**Which strain along [11-20] under uniaxial stress gives Li2TaNbO6 (R-3) the wanted density**

For Li2TaNbO6 (R-3), the strain along [11-20] under uniaxial stress is varied until the density reaches 5.808 g/cm³, within 0.005 g/cm³. Each value comes from MACE-MPA-0 in MACE. Settings available for runs: -1, 0, +1 and +2 %. Intermediate values are not covered.

At 0 %, the calculation gives 5.780 g/cm³.

Stretching a crystal usually lowers its density. With the value so far too low, the search continues at −1 %, which yields 5.811 g/cm³.

The result lies within the tolerance, and the search ends after two runs.